We look among 10 films that contain carbon for one with a work function of 4.566 eV, within 0.060 eV. The work function is calculated for one candidate at a time, with PBE in VASP 6.6.1.

Earlier calculations provide the following values of mean nearest-neighbour distance.

```json
[
  {"candidate": "Pd2BC2(110)", "crystal structure": "I4/mmm", "film": "4.1 Å", "mean nearest-neighbour distance (Å)": 1.702},
  {"candidate": "Ti3VCN(100)", "crystal structure": "Imm2", "film": "8.1 Å", "mean nearest-neighbour distance (Å)": 2.008},
  {"candidate": "Zr2CN(010)", "crystal structure": "C2/m", "film": "6.6 Å", "mean nearest-neighbour distance (Å)": 2.168},
  {"candidate": "KCO2(010)", "crystal structure": "Pbam", "film": "11.1 Å", "mean nearest-neighbour distance (Å)": 1.646},
  {"candidate": "TaVC2(110)", "crystal structure": "P4/mmm", "film": "4.4 Å", "mean nearest-neighbour distance (Å)": 2.074},
  {"candidate": "Zr3CN2(001)", "crystal structure": "I4/mmm", "film": "20.9 Å", "mean nearest-neighbour distance (Å)": 2.282},
  {"candidate": "WMoC2(10-10)", "crystal structure": "P-3m1", "film": "5.1 Å", "mean nearest-neighbour distance (Å)": 2.110},
  {"candidate": "HfNbC2(010)", "crystal structure": "Pmmn", "film": "4.6 Å", "mean nearest-neighbour distance (Å)": 2.189},
  {"candidate": "TiMoC(100)", "crystal structure": "I-4m2", "film": "6.4 Å", "mean nearest-neighbour distance (Å)": 2.037},
  {"candidate": "MoSiC2(11-20)", "crystal structure": "R3m", "film": "9.3 Å", "mean nearest-neighbour distance (Å)": 1.904}
]
```

This trend holds for films that contain carbon in earlier results: a larger mean nearest-neighbour distance mostly means a smaller work function. It guides the next choice.

First, HfNbC2(010): the work function is 3.260 eV. Since the value is too low, we try MoSiC2(11-20). Its mean nearest-neighbour distance of 1.904 Å is smaller. The result is 4.566 eV. The tolerance is met. The search is complete after two runs.